### A target volume per atom among crystals of space group P6_3mc

Among 12 crystals of space group P6_3mc, the aim is to find one with a volume per atom of 21.41 Å³, within 0.50 Å³. The volume per atom is calculated with Stillinger-Weber in LAMMPS 22 Jul 2025, one candidate at a time.

The candidates and their known mean atomic masses are listed below.

| candidate | mean atomic mass (u) |
|---|---|
| Cd2TeS | 96.1 |
| HgCdTe2 | 142.1 |
| Zn2HgS3 | 71.3 |
| ZnSe | 72.2 |
| Zn3HgS4 | 65.6 |
| Zn3HgTe4 | 113.4 |
| CdHgS2 | 94.3 |
| ZnCdSe2 | 83.9 |
| ZnS | 48.7 |
| Zn3CdTe4 | 102.4 |
| HgTe | 164.1 |
| ZnHgSe2 | 106.0 |

Among crystals of space group P6_3mc, the mean atomic mass and the volume per atom mostly rise together, according to earlier results. The search uses this relation. For the first candidate, ZnHgSe2, the volume per atom is 25.27 Å³. Since the result is too high, a candidate with a lower mean atomic mass is chosen. ZnCdSe2 has a mean atomic mass of 83.9 u and gives 25.08 Å³. Too high a value calls for a lower mean atomic mass. The candidate Zn3HgS4, with 65.6 u, is calculated next and gives 21.07 Å³. The candidate Zn3HgS4 gives 21.07 Å³ and so meets the target of 21.41 Å³. In all, three runs were made.